## Screening crystals of three elements for a wanted formation energy

Goal: among 10 crystals of three elements, find one whose formation energy is -1.26 eV/atom, allowing 0.02 eV/atom either way. We run LDA in CP2K for one candidate at a time. For each candidate, the volume per atom is already known from earlier calculations:

\begin{tabular}{lrr}
\hline
candidate & structure & volume per atom (Å³) \\
\hline
Si5GeN8 & I-4 & 9.647 \\
ZnHgSe2 & Cm & 24.801 \\
Bi2Te2S & R3m & 29.830 \\
LaZnNi & P-62m & 18.452 \\
Ga4As3P & P-43m & 21.552 \\
In3AsP2 & Cm & 25.760 \\
MgHgSe2 & P-4m2 & 26.986 \\
B5As2P3 & R3m & 12.066 \\
InB2N3 & P6\_3/mcm & 11.894 \\
AlGa3Sb4 & P3m1 & 27.907 \\
\hline
\end{tabular}

The choice is guided by a trend seen in earlier results for crystals of three elements: the ones with a larger volume per atom mostly have a higher formation energy.

The first candidate, ZnHgSe2, gives -0.42 eV/atom.

Too high, so the next candidate should have a smaller volume per atom. We take Si5GeN8 (9.647 Å³) and get -1.25 eV/atom.

This is close enough to the target of -1.26 eV/atom, so the search ends with this crystal after two runs.